For YGaInN3 (C2/m), I'm looking for the pressure that gives a lattice parameter a of 14.056 Å ± 0.010 Å, using PBEsol in VASP. For this check, the available settings are 0, 3, 6 and 12 GPa, so the answer has to come from one of those.

Starting at 12 GPa gives 13.890 Å. Pressure usually shortens the lattice parameters. Given that the value is too low, 6 GPa is the sensible next setting, and it gives 14.022 Å.

That moved toward the target but fell short. The next run, at 3 GPa, gives 14.095 Å. No setting hits the target. 3 GPa and 6 GPa are neighbours and their results bracket 14.056 Å, yet both fall outside the tolerance. Best of the two is 6 GPa at 14.022 Å. Interpolating linearly, the target would be reached near 4.6 GPa.